We calculate the minimum direct gap of Lu2Ti2O7 (Fd-3m) with PBEsol in VASP 6.6.1 at several values of the biaxial strain in the (001) plane until it equals 2.456 eV within 0.010 eV. The calculations can be run at -3, -2, -1 and 0 % and at no other setting.

The run at 0 % comes out at 2.521 eV. With the extreme setting the value is too high, which leaves settings on one side only. -2 % comes next and gives 2.368 eV. The last two runs, joined by a straight line, point to about -0.8 %. At -1 %, the closest available, the result is 2.454 eV. This lies within the tolerance. Done after three runs.